## Search over biaxial strain in the (110) plane for a target band gap of KMgF3 (cubic perovskite)

Calculations with MS2 in GPAW were used to find at which biaxial strain in the (110) plane the band gap of KMgF3 (cubic perovskite) came to 7.571 eV, within 0.010 eV. Before these calculations, all structures were relaxed with PBE. The settings open to the runs were limited to -1, -0.5, 0, +0.5 and +1 %.

The first calculation was done at 0 % and gave 7.471 eV. The value was below the target. With only one run the direction was unknown, so a second run followed at +1 %, giving 7.360 eV. The straight line through the two latest points met the target at about -0.90 %. At -1 %, the nearest available setting, the result was 7.569 eV. That value was close enough to 7.571 eV, and the search stopped there, having taken three runs.